**Finding a crystal with a target Young's modulus among crystals of three elements**

Which of 13 crystals of three elements has a Young's modulus of 168.14 GPa, within 10.00 GPa? To answer this, we run PET-OMat-S calculations in UPET, one candidate at a time.

From earlier calculations, I already know the volume per atom of every candidate:

```
candidate  structure  volume per atom (Å³)
Si3Ge2C         P3m1                 17.74
CrHSe2          Cmcm                 18.96
GaFe3C         Pm-3m                 10.45
VPdSi2        Pmc2_1                 14.44
Ga5BP6          P3m1                 19.28
Hf2Ta3N5        R-3m                 11.11
LaAl2As2       P-3m1                 22.89
Cu2Ag7Sn3       P3m1                 19.09
CoNi2Pt         C2/m                 12.18
Nb3GeN          Cmcm                 14.81
Y2AlN3        I4/mmm                 13.18
Li2AgAu      Heusler                 15.58
Ta5AlC6        P-3m1                 11.03
```

To choose the next candidate, I rely on earlier results for crystals of three elements: those with a larger volume per atom mostly have a lower Young's modulus.

We begin the search with Li2AgAu. Its Young's modulus comes out as 30.52 GPa. With the result below the target, we turn to a smaller volume per atom. The candidate Hf2Ta3N5 has a volume per atom of 11.11 Å³ and gives 233.14 GPa. Drawing a straight line through the last two points, we find the target at a volume per atom of roughly 12.54 Å³. We choose CoNi2Pt, whose volume per atom of 12.18 Å³ lies closest, and obtain 241.44 GPa. The result for CoNi2Pt moves away from the target, against the rule of thumb, so the volume per atom is not all that counts. We continue the search. To bring the result down, we look for a crystal with a larger volume per atom. VPdSi2, at 14.44 Å³, gives 165.69 GPa. The result falls within the tolerance, so this is the crystal the search is after.